Picking out one of the antimony-doped crystals by its substitution energy

Which of these 14 antimony-doped crystals has a substitution energy of 2.72 eV, within 0.20 eV? We find out by calculating substitution energy for one candidate after another with SevenNet-0 in SevenNet 0.13.0.

For each candidate, the distance to the site's neighbours is already known from earlier calculations, as shown in the table.

```
candidate  crystal structure                      defect  mean distance to neighbours (Å)
Li2NbOsO6                R-3  Sb-doped, cell of 40 atoms                             2.04
Cu2GeS3                 Imm2  Sb-doped, cell of 30 atoms                             2.56
WN                  P6_3/mmc  Sb-doped, cell of 32 atoms                             2.46
AgBiTe2                 R-3m  Sb-doped, cell of 28 atoms                             3.05
Si3Ge3N8                 P-6  Sb-doped, cell of 28 atoms                             2.01
SiC                   P6_3mc  Sb-doped, cell of 48 atoms                             2.07
Ti2SnO6                   C2  Sb-doped, cell of 36 atoms                             1.91
Sn4SeS7                  R3m  Sb-doped, cell of 24 atoms                             2.60
Pt                       fcc  Sb-doped, cell of 27 atoms                             2.85
MgZn4Te5                 R3m  Sb-doped, cell of 30 atoms                             2.63
MnSe                    R-3m  Sb-doped, cell of 28 atoms                             2.86
KLaRu2O6                Amm2  Sb-doped, cell of 30 atoms                             2.04
Si3Ge2                  R-3m  Sb-doped, cell of 30 atoms                             2.62
CaCuO2                P4/mmm  Sb-doped, cell of 32 atoms                             2.53
```

Earlier results for antimony-doped crystals show that those with a larger distance to the site's neighbours mostly have a lower substitution energy. We can use that to guide the choice. First up is Sb-doped Cu2GeS3: 1.42 eV. Too low. Next is Sb-doped WN, whose distance to the site's neighbours is smaller at 2.46 Å, and it gives 2.66 eV. This one meets the target of 2.72 eV within the tolerance, which makes it the crystal we were after.